# Screening crystals that contain indium by longitudinal speed of sound

Using VASP at the LDA level, we looked for a crystal among 13 crystals that contain indium whose longitudinal speed of sound is 7.32 km/s, within 0.10 km/s, one calculation at a time. Earlier calculations give the volume per atom of each candidate:

| candidate | structure | volume per atom (Å³) |
|---|---|---|
| InB3N4 | P-43m | 7.83 |
| AlGaIn2N4 | Pm | 12.72 |
| ScInO3 | R3c | 11.87 |
| GaInO3 | R3c | 10.75 |
| InSb | zinc blende | 33.72 |
| GaInN2 | P3m1 | 13.06 |
| AlGaIn2SbAs3 | Pm | 26.14 |
| YIn3N4 | Pm-3m | 12.78 |
| AlInO3 | R3c | 9.95 |
| YInAg2Se4 | I-4 | 27.37 |
| ScInCu2 | Heusler | 15.25 |
| Ga3InAs4 | P-43m | 23.36 |
| InAg3 | Cu3Au type | 17.11 |

For crystals that contain indium, earlier results show that a larger volume per atom mostly goes with a lower longitudinal speed of sound. The choice of candidate follows this.

First up is AlGaIn2SbAs3: its longitudinal speed of sound comes out at 4.39 km/s.

Below the target, hence a smaller volume per atom: GaInN2, with 13.06 Å³, gives 6.28 km/s.

The result is below the target, so we moved to InB3N4, whose volume per atom is smaller at 7.83 Å³. It gives 9.66 km/s.

The last two results, taken on a straight line, point to a volume per atom near 11.45 Å³. Next is ScInO3, closest at 11.87 Å³. It gives 7.03 km/s.

From the last two runs, a linear estimate points to a volume per atom of about 11.42 Å³. GaInO3, with 10.75 Å³, is closest among the rest and yields 6.48 km/s.

The rule of thumb fails for GaInO3, whose result moved away from the target. Clearly the volume per atom is not the whole story, and the search continues. Since the value falls short, we chose AlInO3, with a smaller volume per atom of 9.95 Å³, and obtained 7.31 km/s.

So this is the one, and the search is complete after six runs.